**Search among films that contain germanium for a given work function**

I searched 13 films that contain germanium for a work function of 4.57 eV within 0.03 eV. The work function of each candidate was computed individually with PBE in GPAW. For each candidate, the mean nearest-neighbour distance was already available from earlier calculations. These values are as follows.

```
candidate	crystal structure	film	mean nearest-neighbour distance (Å)
Si2Ge3Pb(11-20)	P3m1	6.2 Å	2.48
MoSiGe(010)	P2_1/m	6.8 Å	2.51
Si2GeC(11-20)	R3m	5.2 Å	2.01
LaIrGe3(100)	I4mm	6.7 Å	2.60
Ba2Ge(010)	Pnma	8.2 Å	3.24
TiVGe4(110)	F222	4.3 Å	2.59
RuGe(001)	P2_13	12.2 Å	2.47
TiMoSi2Ge2(110)	F222	8.4 Å	2.53
W2SiGe3(010)	Amm2	9.4 Å	2.57
Ni2SiGe(110)	Pmm2	4.6 Å	2.35
Mg6SiGeSn(100)	Imm2	6.9 Å	2.76
ZrNiGe2(100)	Pmn2_1	7.9 Å	2.50
ScTaGe4(110)	F222	4.5 Å	2.58
```

Earlier results for films that contain germanium show that those with a larger mean nearest-neighbour distance mostly have a smaller work function, and I used this to guide the choice. I began with TiVGe4(110), which gave 4.47 eV. The value was too low. TiMoSi2Ge2(110) has a smaller mean nearest-neighbour distance (2.53 Å) and gave 4.24 eV. The result for TiMoSi2Ge2(110) moved away from the target, against the rule of thumb, so the mean nearest-neighbour distance is not all that counts. To bring the value up, I chose Ni2SiGe(110), whose mean nearest-neighbour distance is smaller at 2.35 Å. Its result was 4.75 eV. A straight line through the last two results put the target at a mean nearest-neighbour distance of about 2.41 Å. Of the remaining candidates, RuGe(001) came nearest (2.47 Å) and gave 4.55 eV. Its value matches the target of 4.57 eV within the tolerance, so this is the crystal I was looking for.